The question here is at which share of S replaced by Se the mean nearest-neighbour distance of Hf3P2S3 (P-62m) reaches 2.592 Å, within 0.004 Å. Calculations with PBE in GPAW are used to answer it. Only the settings 0, 33.3, 66.7 and 100 % were available for the runs.

With 100 % as the first setting, the result is 2.643 Å. A value that is too high at an end of the range leaves just one direction to go. So the search moves to 33.3 %. This run gives 2.571 Å. The last two runs, joined by a straight line, place the target at about 53 %. At 66.7 %, the nearest setting to that, the result is 2.593 Å. Here the tolerance is met, and the search stops after three runs in total.